**Finding the biaxial strain in the (100) plane at which Ga2AsP (P-4m2) reaches a target volume per atom**

At which biaxial strain in the (100) plane does the volume per atom of Ga2AsP (P-4m2) reach 21.47 Å³, within 0.02 Å³? We answer this with r2SCAN calculations in the unnamed code. The available runs cover -0.5, 0, +0.5 and +1 %, and no other settings.

Our first run is at −0.5 %. The result is 21.30 Å³. We move to 0 %, since the value so far is too low and stretching a crystal usually gives it more volume. This run gives 21.46 Å³. We are within the tolerance now, so the search stops here after two runs.